Which of 16 crystals of space group Pm has a density of 4.9 g/cm³, within 0.2 g/cm³? Candidates are calculated one by one, using PBE+D3(BJ) in VASP 6.6.1. For guidance, the mean atomic mass of each candidate, already known, is tabulated below.

```
candidate,mean atomic mass (u)
TiRe2WTe8,135.41
WMo3Te7S,116.41
HfSnP2Br2,86.49
MoSnSe2S2,72.79
TiReSe2S2,76.02
Re3SnSe2S6,85.64
Re4Te2Se5S,118.91
NbRe3Se4S4,91.31
TaMo3Se3S5,72.17
TaReS4,82.57
TaNbW2Se7S,102.20
WMo3Te4S4,92.53
ZrHfS6,57.76
ReWTe3Se,138.64
Ti2W2Se7S,87.36
Sn4Te3S5,84.83
```

Past results for crystals of space group Pm suggest that a higher mean atomic mass mostly means a higher density, and this is used to guide the search.

Re4Te2Se5S was calculated first and gives 9.6 g/cm³.

Since the value is too high, the search moves to a lower mean atomic mass and takes ZrHfS6 (57.76 u), which yields 4.8 g/cm³.

This crystal meets the requirement, and no further candidates need checking.